### Selecting a crystal with a set bulk modulus from crystals of space group Imm2

Which of 14 crystals of space group Imm2 has a bulk modulus of 195 GPa, within 6 GPa? Candidates are calculated one at a time with PET-OMat-S+D3(BJ) in UPET.

The table lists the volume per atom for each candidate, taken from earlier calculations.

| candidate | volume per atom (Å³) |
|---|---|
| Zn5Te2SeS2 | 23.388 |
| Al3Ga2As3P2 | 21.738 |
| AuSi2P3 | 18.820 |
| Al2InAsP2 | 22.616 |
| In2B3PN4 | 10.370 |
| Ga3SbAsP | 23.836 |
| Lu3NiPt2Bi3 | 22.883 |
| Al2InSbAs2 | 26.408 |
| In5AsP4 | 26.136 |
| Ba3SrS6 | 27.367 |
| TaNbP2 | 15.545 |
| W2TeS3 | 19.545 |
| GaB3P2N2 | 13.963 |
| Ga3In2AsP4 | 22.797 |

For crystals of space group Imm2, the bulk modulus is mostly lower where the volume per atom is larger, according to earlier results. The next candidate is chosen on this basis.

First, GaB3P2N2 is calculated. Its bulk modulus is 56 GPa. Next, with a smaller volume per atom: In2B3PN4 (10.370 Å³), giving 193 GPa. This crystal is the one sought, and the search ends.